Identification of a crystal with a specified ionisation energy among films that contain selenium

The aim is to identify which of 13 films that contain selenium has an ionisation energy of 5.725 eV, within 0.070 eV. The ionisation energy is calculated for one candidate at a time with PBEsol in GPAW.

Earlier calculations provide the mean nearest-neighbour distance for every candidate, as shown below.

```
candidate,crystal structure,film,mean nearest-neighbour distance (Å)
GeSe2(110),I-42d,6.1 Å,2.31
LiGaSe2(110),I-42d,4.2 Å,2.48
SrSe(110),rock salt,8.8 Å,2.99
Pb3Te2Se(10-10),P-3m1,7.7 Å,2.95
MgZnSe2(11-20),P3m1,6.1 Å,2.43
Zn2SeS(010),Cm,5.8 Å,2.31
Sn4Pb2Te3Se3(110),P2/m,3.8 Å,2.76
TeSe5(100),C2,21.1 Å,2.46
Zn4Te2SeS(11-20),P3m1,8.2 Å,2.42
ZnHgTeSe(11-20),P3m1,8.6 Å,2.50
GaCu2BSe4(100),I-4,10.8 Å,2.17
ZnCdTeSe(11-20),R3m,8.6 Å,2.50
KLiNb2Se4(11-20),P-3m1,7.0 Å,2.61
```

In earlier results for films that contain selenium, the mean nearest-neighbour distance and the ionisation energy mostly move in opposite directions: a larger mean nearest-neighbour distance goes with a lower ionisation energy. This trend is used in selecting the next candidate.

Starting with SrSe(110), a value of 4.221 eV was obtained. As the last result is too low, ZnHgTeSe(11-20), with a smaller mean nearest-neighbour distance (2.50 Å), was calculated next and gave 5.441 eV. Joining the last two results by a straight line, the target corresponds to a mean nearest-neighbour distance of approximately 2.39 Å. The calculation for Zn4Te2SeS(11-20), the nearest remaining candidate at 2.42 Å, gave 5.480 eV. Being below the target, the result points to a smaller mean nearest-neighbour distance. For GeSe2(110) (mean nearest-neighbour distance 2.31 Å), the calculation gave 5.719 eV. This is within the tolerance of the target, so this crystal is the one sought, and the search was ended after four runs.